The pressure is sought at which the product of resistivity and mean free path of CoSi2 (fluorite) comes to 9.172 ×10⁻¹⁶ Ω m², to within 0.010 ×10⁻¹⁶ Ω m². Runs use PBEsol with the unnamed code. The entries for this crystal cover 0, 2, 4 and 8 GPa and no other settings.

The first run, at 0 GPa, gives 9.221 ×10⁻¹⁶ Ω m². Because the first run, at the end of the range, gave too high a value, all remaining candidates lie on one side. The next is 4 GPa, with a result of 9.114 ×10⁻¹⁶ Ω m².

A straight line through the last two runs reaches the target at about 1.8 GPa. The nearest available setting, 2 GPa, gives 9.166 ×10⁻¹⁶ Ω m². The result lies within the tolerance, and the search stops here.